Our question: among 12 films that contain cadmium, which one has an ionisation energy of 6.12 eV, to within 0.10 eV? Each candidate is calculated separately with HSE06 in VASP. The geometry of each crystal comes from an earlier relaxation with PBEsol, a separate method. From earlier calculations, we already know the band gap of each candidate. They are listed here.

| candidate | crystal structure | film | band gap (eV) |
|---|---|---|---|
| Cd2BiAs(010) | – | 8 Å, Bi at the surface | 0.7 |
| CdZnS2(11-20) | R3m | 7.9 Å | 3.1 |
| MgZn2CdS4(11-20) | P3m1 | 9.8 Å | 3.6 |
| BaCdAsF(100) | P4/nmm | 10.9 Å | 1.5 |
| Cd2TeS(11-20) | P3m1 | 4.3 Å | 3.2 |
| MgCdTe2(11-20) | R3m | 4.6 Å | 3.2 |
| CdHgTeS(11-20) | P3m1 | 4.4 Å | 2.7 |
| Cd2Si2AsP3(11-20) | – | 8 Å, As at the surface | 1.1 |
| MgZnCd2S4(11-20) | P3m1 | 10.0 Å | 3.2 |
| Zn3CdHgS5(11-20) | R3m | 3.9 Å | 3.2 |
| ZnCd2SeS2(100) | Imm2 | 4.1 Å | 3.2 |
| Cd3Te2Se(100) | I-4m2 | 4.5 Å | 2.6 |

Earlier results tell us something helpful about films that contain cadmium: those with a larger band gap mostly have a higher ionisation energy. We let this guide the search.

1. Starting with Cd2TeS(11-20), we get an ionisation energy of 6.31 eV.
2. Too high. The next candidate should have a smaller band gap, so we take CdZnS2(11-20), at 3.1 eV, and get 6.70 eV.
3. With CdZnS2(11-20), the search moved away from the target despite the rule of thumb. The band gap does not decide everything, and we continue. To bring the value down toward the target, we try Cd3Te2Se(100), with a smaller band gap of 2.6 eV. The result is 5.87 eV.
4. If the band gap and the result were linked by a straight line, the target would sit at about 2.8 eV. We choose CdHgTeS(11-20), whose band gap of 2.7 eV is closest, and get 6.09 eV.

This crystal matches the target closely enough, and the search is complete.